Lattice parameter c of Nb4P3C (Pmmm) as a function of pressure

Search log for Nb4P3C (Pmmm): which pressure gives a lattice parameter c of 7.04 Å, with a tolerance of 0.01 Å? Each point is a PBEsol calculation in VASP. Available settings for the runs: 0, 5, 10, 15 and 20 GPa, and no others.

Starting point 20 GPa yields 6.88 Å.

With the value too low and the fact that pressure usually shortens the lattice parameters, 15 GPa is the next setting to run. It yields 6.92 Å.

A straight line through the last two runs reaches the target near 0.0 GPa. The nearest available setting is 0 GPa, which gives 7.10 Å.

Fitting a straight line to the last pair of runs points to about 5.0 GPa. At 5 GPa, the nearest setting on offer, the result is 7.04 Å.

This meets the tolerance. Search finished.